Runs with PET-OMat-S in UPET are made on 13 crystals that contain carbon, one candidate at a time, to find one with a bulk modulus of 312.1 GPa to within 9.0 GPa. The volume per atom of each candidate is known from earlier calculations:

```
candidate  structure  volume per atom (Å³)
Mn6GaInC2       R-3m                11.541
Ta3NbC4       P4/mmm                11.277
Nb6CN2         P-31m                13.963
HfTaSiC          R3m                14.828
Sc3SnC         Pm-3m                18.651
Si5Sn2C3          Cm                16.339
NbMo2CN2       P-6m2                10.550
TiTaC           P3m1                13.549
Hf5NbC3         P31m                16.144
V5CN4           I4/m                 8.823
Sn5C3          P-43m                20.958
NbCrC           P2/m                12.044
CrMoTe2C2       P2/m                16.689
```

For crystals that contain carbon, earlier data show a lower bulk modulus mostly accompanying a larger volume per atom. That trend informs which candidate comes next.

Starting with Mn6GaInC2: 130.2 GPa. Since that is too low, NbMo2CN2 is run next for its smaller volume per atom (10.550 Å³). It gives 339.2 GPa. The last two results, joined by a straight line, point to a volume per atom of about 10.678 Å³. Running Ta3NbC4 (11.277 Å³), the nearest remaining, gives 308.9 GPa. This crystal meets the target of 312.1 GPa, so no further candidates need checking.